We set out to find which biaxial strain in the (001) plane gives GeSnC14 (P-4m2) a strain normal to the plane of -0.476 %, within 0.050 %, by calculating with RPBE+D3 in VASP 6.6.1. Any answer has to come from a short list, since runs are available at -1, -0.5, +0.5 and +1 % and nowhere in between.

The opening run is made at -1 % and returns 0.466 %.
At this point the value is too high. It is well established that a crystal that is stretched in a plane usually gets thinner across it, so -0.5 % is the sensible next step. It gives 0.231 %.
A straight line through the last two runs reaches the target at about +1.00 %. The nearest available setting is +1 %, which gives -0.461 %.
The result is within the tolerance, so the search finishes after three runs.